Which biaxial strain in the (10-10) plane gives Si2GeC (P3m1) the mean nearest-neighbour distance we want?

Using PET-OMAD-S in UPET, we search for the biaxial strain in the (10-10) plane at which the mean nearest-neighbour distance of Si2GeC (P3m1) equals 2.0462 Å within 0.0020 Å. You can only run the calculation at the following settings: -2, -1, 0, +1 and +2 %.

The calculation at −2 % comes out at 2.0129 Å. At this point the result is too low, and stretching a crystal usually moves its atoms apart. The search therefore continues with 0 %, which yields 2.0359 Å. A linear estimate based on the last two runs points to about +0.9 %. We take the nearest available setting, +1 %, which gives 2.0404 Å. From a straight line through the last two points, the target should lie near +2.3 %. The closest setting we can use is +2 %, and there the result is 2.0451 Å. This lies within the tolerance of the target, so no further runs are needed.